### Target band gap within crystals of space group R3m: candidate search

The band gap is calculated with PBEsol+SOC in GPAW for one candidate at a time, until one of 12 crystals of space group R3m gives 1.4 eV within 0.1 eV. Structures relaxed beforehand with PBEsol were used. The mean atomic mass, already known for each candidate, is listed below.

| candidate | mean atomic mass (u) |
|---|---|
| ZrSi3GeSnN8 | 34.21 |
| Li3SbTe3S | 69.68 |
| NaNbO3 | 32.78 |
| GeTe | 100.11 |
| Zr2Si3GeN8 | 32.24 |
| BaTiO3 | 46.64 |
| Li3NbTe3S | 66.07 |
| LiNbO3 | 29.57 |
| GeS | 52.34 |
| GaAlP2 | 39.66 |
| KNbO3 | 36.00 |
| ZrSiC2 | 35.83 |

In choosing among the candidates, use is made of the observation that, for crystals of space group R3m, a higher mean atomic mass mostly goes with a smaller band gap.

For KNbO3, the first candidate, the band gap comes out as 2.1 eV. Since the value is too high, GeS is calculated next for its higher mean atomic mass of 52.34 u. The result is 0.2 eV. A straight line through the last two results puts the target at a mean atomic mass of about 42.02 u. GaAlP2 comes nearest among those left (39.66 u) and gives 1.4 eV. The search among the crystals ends here, since this one fulfils the condition.